**Which pressure puts the density of Be4I5Br3 (P1) where I want it**

Target for Be4I5Br3 (P1): a density of 4.179 g/cm³, within 0.020 g/cm³. I change the pressure and calculate each setting with PET-MAD-S 1.6+D3(BJ) in UPET. I can only run the calculations at 0, 0.5, 1 and 1.5 GPa.

The first run, at 0 GPa, gives 3.980 g/cm³. The current value is too low, and pressure raises the density. That points me to 1 GPa, which came out at 4.315 g/cm³. The last two runs, joined by a straight line, point to about 0.59 GPa. The closest I can take is 0.5 GPa, which gives 4.168 g/cm³. Good enough: the result is within tolerance, and I made three runs in total.